### The effective hole mass of crystals that contain magnesium compared with a target value

Using WC in SIESTA, we calculate the effective hole mass of 15 crystals that contain magnesium one by one until one reaches 0.60 mₑ, within 0.04 mₑ.

Values of the minimum direct gap for all candidates, known from earlier calculations, are given here.

| candidate | structure | minimum direct gap (eV) |
|---|---|---|
| Mg8Se3S5 | P3m1 | 2.623 |
| MgGeN2 | R-3m | 2.503 |
| MgZn5O6 | P-3m1 | 1.535 |
| MgZn5Te3Se3 | P3m1 | 0.620 |
| Mg3Pb3Se2S4 | Cm | 1.312 |
| Mg2Zn3CdSe6 | P3m1 | 1.165 |
| CaMgHN | I-4m2 | 1.827 |
| MgSnO3 | R-3 | 2.529 |
| MgS3 | P-42_1m | 1.437 |
| Ba2MgB2O6 | R-3m | 4.756 |
| Mg2Ag2CS | P4mm | 0.338 |
| MgSnAs2 | I-42d | 0.413 |
| Mg3HgTe2S2 | P3m1 | 0.714 |
| MgCd2HgTe4 | Cm | 0.757 |
| MgZn2CdTe4 | P3m1 | 0.979 |

Within crystals that contain magnesium, the effective hole mass has mostly been larger where the minimum direct gap is larger, according to earlier results. This rule, limited to crystals that contain magnesium, steers the choice of candidates.

We begin with MgSnAs2. Its effective hole mass comes out as 0.10 mₑ. Because this is too low, we try MgZn5O6, which has a larger minimum direct gap (1.535 eV), and obtain 1.08 mₑ. The last two points, on a straight line, reach the target at a minimum direct gap near 0.985 eV. The nearest candidate still untried is MgZn2CdTe4 (0.979 eV), which gives 0.25 mₑ. Joining the last two results by a straight line, the target falls at a minimum direct gap of roughly 1.213 eV. Among those left, Mg2Zn3CdSe6 with 1.165 eV is nearest, and its result is 0.40 mₑ. The result falls short, and the next choice is MgS3, whose minimum direct gap of 1.437 eV is larger. It yields 0.62 mₑ. This crystal meets the target of 0.60 mₑ, and the search stops after five runs.